# Point defects in crystals that contain oxygen: a search on change in volume per atom

Question: which of 9 point defects in crystals that contain oxygen has a change in volume per atom of 3.517 %, within 0.200 %? We calculate the change in volume per atom one candidate at a time, using PBEsol in VASP. The distance to the site's neighbours of every candidate is already known from earlier calculations. Here they are.

| candidate | crystal structure | defect | mean distance to neighbours (Å) |
|---|---|---|---|
| In2O3 | R-3c | 12.5% Si | 1.86 |
| AlInCdO4 | R3m | 6.25% Cl, +1.5% biaxial strain in the (0001) plane | 2.29 |
| IrO2 | P4_2/mnm | Sn-doped, cell of 24 atoms | 2.04 |
| MgZn3O4 | P3m1 | Fe-doped, cell of 32 atoms | 1.96 |
| NbAlO4 | C2/m | Se-doped, cell of 48 atoms | 2.28 |
| Li2Si2O5 | Ccc2 | 12.5% Cd | 2.37 |
| LiNbO3 | R-3 | Pb-doped, cell of 40 atoms | 2.42 |
| TiNi2O4 | spinel | 25% Al | 1.81 |
| Re2MoO9 | Cmmm | 11.1% F | 1.91 |

Among point defects in crystals that contain oxygen, a larger distance to the site's neighbours mostly goes with a larger change in volume per atom. This comes from earlier results. It helps us pick the next candidate.

Candidate 1 is TiNi2O4 with 25% Al. It gives −1.879 %. The result is below the target. The next candidate should have a larger distance to the site's neighbours. We take Se-doped NbAlO4, whose distance to the site's neighbours is 2.28 Å, and get 2.942 %. From a linear estimate, the target sits at a distance to the site's neighbours of about 2.34 Å. Li2Si2O5 with 12.5% Cd (2.37 Å) is the closest candidate left. We get 3.562 %. This crystal matches the target within the tolerance. The search is done.